The question here is at which biaxial strain in its plane the ionisation energy of Ge2Bi3SbTe8 (single layer) reaches 5.25 eV, within 0.03 eV. Calculations with PBEsol in GPAW answer it. One thing to be aware of is that the setting cannot be varied freely. Runs are possible at -3, -1.5, 0, +1.5 and +3 % and at no other values.

I started at 0 %, which gives 5.08 eV. Too low so far. To see which way the value moves, a second run was made at +1.5 %, with the result 5.17 eV. From the last two runs, a linear estimate gives about +2.8 %. Taking the nearest available setting, +3 %, the result is 5.26 eV. This result is within the tolerance, which ends the search.